**Searching crystals that contain indium for a crystal with a target Debye temperature**

Among 17 crystals that contain indium, I searched for one whose Debye temperature is 426 K to within 9 K. Each candidate was calculated separately with PET-OMAD-S+D3(BJ) in UPET.

For every candidate, the mean atomic mass was known beforehand. It is listed below.

```
candidate,structure,mean atomic mass (u)
AlGaIn4P6,P3m1,61.8
Al2In5As6N,Imm2,78.0
ScAl4GaIn2N8,Cm,35.3
GaInAsP,Pmm2,72.6
YAl2In2N5,Cm,44.3
Al3GaIn2Sb2As4,C2,77.0
AlIn2Sb3,C222_1,103.7
AlIn3As4,Pmm2,83.9
InPS4,I-4,45.7
ZnIn2Se4,Aem2,87.3
AlGaInP3,Imm2,50.7
Al2In3As5,Imm2,77.3
AlIn3N4,Pmm2,53.4
GaInAs2,Pmm2,83.6
AlGaInAs3,Imm2,72.7
GaInSb2,F-43m,107.0
Al5In2As6P,Cm,60.4
```

Among crystals that contain indium, earlier results indicate that a higher mean atomic mass usually comes with a lower Debye temperature. This tells me which candidate to try. I started with AlGaInAs3 and obtained 283 K. To bring the value up, I picked YAl2In2N5, with a lower mean atomic mass (44.3 u), and got 432 K. With this result inside the tolerance, I have found the crystal, after two runs.